### A target surface energy among films that contain tungsten

We look for a crystal among 11 films that contain tungsten whose surface energy is 3.008 J/m², to within 0.100 J/m². Each candidate is calculated in turn, using PET-OMAD-S in UPET.

The candidates and their mean nearest-neighbour distances, known from earlier calculations, are shown in the table below.

```
candidate	crystal structure	film	mean nearest-neighbour distance (Å)
NbWO4(010)	Cmmm	7.1 Å	1.9547
W6Mo(100)	C2/m	9.0 Å	2.5968
WAs(110)	I4_1md	5.9 Å	2.5175
TaWC(11-20)	P3m1	7.7 Å	2.0889
AlW2(001)	Fmmm	19.6 Å	2.6709
TiWC(11-20)	P3m1	4.5 Å	2.0406
WMo(010)	Cmme	4.4 Å	2.5828
NbW2Si6(001)	C2/m	18.1 Å	2.5645
WSiC2(11-20)	R3m	6.2 Å	1.8778
Li2WGeO6(11-20)	R-3	7.6 Å	1.8374
AlW2Si3(110)	P4mm	6.9 Å	2.5602
```

Earlier results indicate a rule for films that contain tungsten. Those with a larger mean nearest-neighbour distance mostly show a higher surface energy. The search relies on this rule.

We start with WAs(110). The calculation gives 1.418 J/m².

This is too low. A crystal with a larger mean nearest-neighbour distance is next: AlW2(001), with 2.6709 Å. It gives 3.897 J/m².

The target is estimated at a mean nearest-neighbour distance of about 2.6159 Å by a straight line through the last two points, and W6Mo(100), with 2.5968 Å, is the closest remaining choice. It gives 3.659 J/m².

The target is lower than this result. A candidate with a smaller mean nearest-neighbour distance is therefore chosen. NbW2Si6(001), at 2.5645 Å, gives 2.712 J/m².

The result falls short of the target. So we choose WMo(010), whose mean nearest-neighbour distance is larger at 2.5828 Å. Its result is 3.115 J/m².

After five runs, the screening stops without a suitable crystal. The wanted mean nearest-neighbour distance should lie between 2.5645 Å and 2.5828 Å, given the results and the rule that guided the search. No candidate left to try falls inside this window. The nearest value came from WMo(010), with 3.115 J/m².